## Selecting one of the crystals that contain tellurium by its minimum direct gap

Target: a minimum direct gap of 0.582 eV ± 0.050 eV. Candidates: 16 crystals that contain tellurium. Method: PBEsol, CP2K 2026.2, one candidate per run.

The candidates and their formation energy, as obtained in earlier calculations, are set out below.

```
candidate            formation energy (eV/atom)
Sr3GeTe (P3m1)                            -0.80
ZnCdTe2 (R3m)                             -0.35
AlAgTe2 (I-42d)                           -0.28
LiAlTe2 (I-42d)                           -0.64
Zn2PbTe2Se (Cm)                           -0.30
Ba2CdHgTe4 (Pmn2_1)                       -1.04
Cs2BiSbTe4 (C2/m)                         -0.57
SbAsTe2S (Cm)                             -0.09
Rb3NbTe4 (I-42m)                          -0.60
Zn5TeSe2S2 (Imm2)                         -0.66
Sc2Ge2Te5 (P-3m1)                         -0.67
CsScTeSe (Pmm2)                           -1.15
Ca4Te3Se (Pm-3m)                          -1.76
Y8Te3SO8 (P4/mmm)                         -3.11
Zn3Te2Se (Imm2)                           -0.47
Sc2SnTe (I-42d)                           -0.31
```

Within crystals that contain tellurium, the formation energy and the minimum direct gap have so far tended to move in opposite directions, those with a higher formation energy mostly having a smaller minimum direct gap. This informs the selection.

1. SbAsTe2S is calculated first, giving a minimum direct gap of 0.391 eV.
2. The result falls short of the target. The next candidate therefore has a lower formation energy: ZnCdTe2 (-0.35 eV/atom), which gives 0.560 eV.

This is the crystal that was sought, and the search ends.